Goal: find the pressure at which YN (rock salt) has a volume per atom of 14.60 Å³ within 0.03 Å³, using r2SCAN calculations in the unnamed plane-wave code. At settings other than -2, 0, 0.9 and 9 GPa, no runs can be done.

At 0 GPa, the first run gives 14.67 Å³. The value so far is too high. Since pressure lowers the volume per atom, the next run moves to 9 GPa, which gives 13.98 Å³.

By a linear estimate, the target lies at about 0.91 GPa. Running at the nearest setting, 0.9 GPa, yields 14.59 Å³. The target of 14.60 Å³ is met within the tolerance, and the search is complete after three runs.

Run log, in chronological order:

```
pressure (GPa)  volume per atom (Å³)
0                              14.67
9                              13.98
0.9                            14.59
```